At which biaxial strain in the (001) plane does the mean nearest-neighbour distance of Si3Ge2 (C2/m) reach 2.3919 Å, within 0.0020 Å? Calculations with Tersoff in LAMMPS 22 Jul 2025 can answer this. Runs were possible at a fixed set of settings only. These were -2, -1, 0, +1 and +2 %.

At -1 %, the calculation gives 2.3645 Å. It is known that stretching a crystal usually moves its atoms apart. With the value too low, the search turns to 0 %. The result there is 2.3739 Å. A straight line through the last two runs hits the target at about +1.9 %. The nearest available setting is +2 %. It gives 2.3909 Å. That is within the tolerance, and the search ends.